We look for the pressure that brings the density of Sb2TeSe2 (R-3m) to 6.45 g/cm³, within 0.01 g/cm³, using MACE-MPA-0+D3(BJ) calculations in MACE. Only the settings 0, 0.5, 1 and 2 GPa are available for runs.

A first run at 0 GPa yields 6.30 g/cm³. The result so far is too low. As pressure raises the density, the search moves to 0.5 GPa, which yields 6.38 g/cm³. A linear estimate from the last two runs gives about 0.94 GPa. The next run uses the nearest setting, 1 GPa, and gives 6.45 g/cm³. The result is close enough to 6.45 g/cm³, and the search is complete after three runs.